Which biaxial strain in the (0001) plane brings the volume per atom of GeSiC2 (R3m) to its target value

For GeSiC2 (R3m) we set out to find the biaxial strain in the (0001) plane at which its volume per atom reaches 11.52 Å³, within 0.03 Å³, by calculation with PBEsol in Quantum ESPRESSO. Only the settings 0, +1, +2 and +3 % were available for runs, and no values between them have been computed.

A first run at +3 % yielded 12.18 Å³. The value obtained so far was too high, and since stretching a crystal usually gives it more volume, the search moved to +2 %, which gave 11.97 Å³. Drawing a straight line through the two most recent results puts the target near −0.1 %. We therefore chose 0 %, which is as close as the settings allow, and found 11.54 Å³. Since this is within the tolerance, the search was complete.